The search covers 11 films with (100) faces. Work function is calculated successively with PBE in VASP until a value within 0.040 eV of 3.717 eV is found. For each candidate, the mean nearest-neighbour distance from earlier calculations is listed below.

| candidate | crystal structure | film | mean nearest-neighbour distance (Å) |
|---|---|---|---|
| ScAg2(100) | I4/mmm | 8.9 Å | 2.8861 |
| Sc3In2N5(100) | C2/m | 4.7 Å | 2.1429 |
| In2Au(100) | P4/nmm | 7.1 Å | 2.8839 |
| TiNbO4(100) | Cmmm | 6.7 Å | 1.9113 |
| SrCu2Sb2(100) | P4/nmm | 4.6 Å | 2.7010 |
| La2Sb(100) | I4/mmm | 4.7 Å | 3.2252 |
| Nb2WMo2(100) | – | 13 Å, W at the surface | 2.6559 |
| CoNiSi(100) | Pmn2_1 | 3.7 Å | 2.3402 |
| Co2SiGe(100) | P2_1 | 4.5 Å | 2.3461 |
| GaAu(100) | Pnma | 12.4 Å | 2.6493 |
| Hf2TiVSi4(100) | – | 7 Å, V at the surface | 2.4884 |

The choice of the next candidate follows a trend seen in earlier results for films with (100) faces: a larger mean nearest-neighbour distance mostly comes with a smaller work function. For La2Sb(100), the first candidate, the calculation gives 2.726 eV. Since the value is below the target, GaAu(100) is chosen for its smaller mean nearest-neighbour distance (2.6493 Å). Result: 4.417 eV. Fitting a straight line to the last two points gives a mean nearest-neighbour distance of about 2.8877 Å. ScAg2(100), at 2.8861 Å, is the nearest match left. It yields 3.731 eV. This crystal is the one that was looked for.